The question addressed here is at which shear strain between [100] and [001] the minimum direct gap of BaTiO3 (Amm2) reaches 2.563 eV, within 0.003 eV, and calculations with the unnamed code at the PBEsol level are used to answer it. It should be kept in mind that the available settings are limited to 0, +1.12, +2.25 and +3.38 %.

A calculation at 0 % provides the starting value of 2.455 eV. A value that is too low at the very end of the range leaves only the settings on one side to be tried, and the search accordingly moved to +2.25 %, where the result was 2.572 eV. The values at 0 % and +2.25 % fall on either side of the target, which leads to a calculation at +1.12 % between them, with the result 2.565 eV. Since this meets the target of 2.563 eV within the tolerance, the search ended here, having required three runs in all.